Among 9 crystals of space group Imm2 that contain platinum, the search looks for a density of 13.64 g/cm³, within 0.30 g/cm³. Each candidate receives its own calculation with PBE in GPAW.

The following table lists the mean atomic mass of each candidate, which is already known.

```
candidate   mean atomic mass (u)
PdPtCl8                       59
FeCoPt                       103
PdPtBr8                       94
FeNiPt                       103
MnFePt                       102
Sr2PtS2O2                     67
PtW3Si5                       99
FePdPt                       119
La2AlPtSn2                   123
```

Among crystals of space group Imm2 that contain platinum, a higher mean atomic mass mostly goes with a higher density, according to earlier results. The search uses this to choose candidates.

Sr2PtS2O2 comes first and gives 5.76 g/cm³. The value is too low, so FeNiPt, with a higher mean atomic mass of 103 u, comes next and gives 13.18 g/cm³. The result falls short of the target. The search moves to a higher mean atomic mass and takes FePdPt (119 u), which gives 13.59 g/cm³. The crystal therefore fits the target, which ends the search.